Finding the strain along [11-20] under uniaxial stress that gives SiC (R3m) the transverse strain we want

For SiC (R3m), we look for the strain along [11-20] under uniaxial stress that brings the transverse strain to 0.41 %, within 0.05 %. Each run uses PBEsol in VASP. Here the calculations cover -3, -1.5, +1.5 and +3 % and no other settings.

Our first try is at +3 %, and it comes out at -0.47 %. Right now we are too low. Here the physics helps: a crystal that is stretched in one direction usually shrinks across it. That points us to +1.5 %, which gives -0.23 %. The linear estimate from the last two runs puts the target at about -2.5 %. So we go to -3 %, the nearest setting we have, which gives 0.44 %. We now hit 0.41 % within the tolerance, which finishes the search after three runs.

Here are all the runs we just went through, in the order we made them.

| strain (%) | transverse strain (%) |
|---|---|
| 3 | -0.47 |
| 1.5 | -0.23 |
| -3 | 0.44 |